Finding a crystal with a wanted minimum direct gap among sheets that contain tellurium

The task is to pick from 12 sheets that contain tellurium the one whose minimum direct gap is 2.320 eV, to within 0.070 eV. Each candidate in turn is calculated with r2SCAN+D3(BJ), using the unnamed plane-wave code.

We already know the mean nearest-neighbour distances from earlier calculations. They are:

| candidate | form | mean nearest-neighbour distance (Å) |
|---|---|---|
| InBiTe3 | single layer | 2.998 |
| BiSbTe3 | single layer | 3.052 |
| As2Te2S | parallel, Te over S | 2.752 |
| HfTe2I2 | single layer | 2.838 |
| AlGaTe2 | 2 layers | 2.571 |
| CdMoTeO6 | 2 layers | 1.860 |
| Bi4Sb2Te9 | 2 layers | 3.052 |
| Sb4Te3Se2S | 3 layers | 2.880 |
| Bi3SbTe6 | single layer | 3.050 |
| MoTeS | single layer | 2.520 |
| InGeTe3 | 2 layers | 2.629 |
| TiGeTe6 | 2 layers | 2.782 |

A guide for sheets that contain tellurium: when the mean nearest-neighbour distance is larger, the minimum direct gap is mostly smaller. Earlier results show this. Starting with CdMoTeO6, we obtain 3.580 eV. We need to come down, so we choose AlGaTe2, whose mean nearest-neighbour distance is larger, at 2.571 Å. This gives 2.275 eV. So AlGaTe2 is the answer, with 2.275 eV. In total, two runs were needed.